This section searches 11 crystals of space group Pm that contain arsenic for one with a mean nearest-neighbour distance of 2.437 Å. A deviation of 0.010 Å is allowed. Each candidate is calculated separately with PBE in the unnamed plane-wave code.

For all candidates, the mean atomic mass is already available. The following table lists it.

| candidate | mean atomic mass (u) |
|---|---|
| Ga4SbAsP2 | 67 |
| AlGa4In3As8 | 78 |
| AlGa2InAs4 | 73 |
| Ga2In2As3N | 76 |
| Zr2AsP3S12 | 41 |
| AlInAsP | 62 |
| Ga4In4As7P | 81 |
| Fe3NiSb3As5 | 81 |
| ZrAsPS6 | 43 |
| Mn2Rh2SbAs3 | 83 |
| AlIn5Sb4As2 | 103 |

The choice of candidate follows earlier results. For crystals of space group Pm that contain arsenic, the mean atomic mass and the mean nearest-neighbour distance mostly rise together. The first crystal to be calculated is Zr2AsP3S12. It gives 2.125 Å. The last result is below the target. So I looked for a higher mean atomic mass. AlGa2InAs4 has a mean atomic mass of 73 u and gives 2.502 Å. Following a linear estimate, the target should lie at a mean atomic mass of about 67 u. No remaining crystal is closer to this than Ga4SbAsP2, at 67 u. Its result is 2.435 Å. The target of 2.437 Å is met within the tolerance. The search over crystals took three runs.